At which strain along [0001] under uniaxial stress does the band gap of Mo2Se3S (P3m1) reach 0.674 eV, within 0.009 eV? PBE+D3(BJ) calculations in VASP 6.6.1 answer this. Calculations are limited to the settings 0, +1.2, +2.4 and +3.6 %.

At 0 %, the first result is 0.485 eV.

The first run used an end setting of the range and its result was too low, so only settings on one side remain. The next is +1.2 %, which gives 0.551 eV.

A linear estimate based on the last two runs gives about +3.4 %. The closest setting available is +3.6 %, with 0.674 eV.

That meets the target 0.674 eV within the tolerance. Search complete after three runs.

The following table gives every run described above, listed in the order of execution.

```json
[
  {"strain (%)": 0, "band gap (eV)": 0.485},
  {"strain (%)": 1.2, "band gap (eV)": 0.551},
  {"strain (%)": 3.6, "band gap (eV)": 0.674}
]
```